Pressure required for a chosen lattice parameter a in ScTaGe2O6 (Fm-3m)

The aim is to find the pressure at which ScTaGe2O6 (Fm-3m) has a lattice parameter a of 8.009 Å to within 0.003 Å, using TPSS in VASP. Only 0, 1.5, 3 and 4.5 GPa can be used as settings for the runs.

We started at 0 GPa, which gives 8.031 Å. So far the result is too high, and pressure usually shortens the lattice parameters. That points to 1.5 GPa, which gives 8.008 Å. This is close enough to 8.009 Å, and the search ends after two runs. Interpolated between the runs, 1.43 GPa would give 8.009 Å exactly.